We want to find the biaxial strain in the (001) plane at which TiSiO4 (C2) has a minimum direct gap of 3.761 eV, to within 0.010 eV. The calculations use PBEsol in VASP. Keep in mind that the runs are limited to -1, 0, +1 and +2 %.

Starting at +1 %, we obtain 3.864 eV. That is too high, and one run cannot tell us which way to go, so we try -1 % next. It gives 4.031 eV. A straight line through the last two runs reaches the target at about +2.2 %. The nearest available setting is +2 %, and it gives 3.761 eV. That is within the tolerance, so the search ends here after three runs.

The following table gathers the runs discussed above and keeps the order in which they were run.

| strain (%) | minimum direct gap (eV) |
|---|---|
| 1 | 3.864 |
| -1 | 4.031 |
| 2 | 3.761 |